## Finding the share of F replaced by H that gives CaF2 (fluorite) the wanted lattice parameter a

We want to find the share of F replaced by H at which CaF2 (fluorite) has a lattice parameter a of 5.383 Å, give or take 0.004 Å. To find it, we run PBEsol+D3 in SIESTA. The set of possible runs is limited to 0, 37.5, 50, 87.5 and 100 %.

At 100 %, the first calculation comes out at 5.324 Å. So the opening run was at the edge of the range, and it gave too low a value. There is no room to go further out, which means every remaining candidate is on one side. We take 87.5 % next and get 5.340 Å. Using a straight line through the two latest runs, we'd expect the target at about 54 %. We run the nearest setting, 50 %, and get 5.373 Å. A straight line through the last two results hits the target at roughly 39 %. The nearest setting to that is 37.5 %, which gives 5.385 Å. Since this is within the tolerance of the target value, there is no need for another run.

Putting it all together, this table shows each run in the sequence we did them.

```
share replaced (%)  a (Å)
100                 5.324
87.5                5.340
50                  5.373
37.5                5.385
```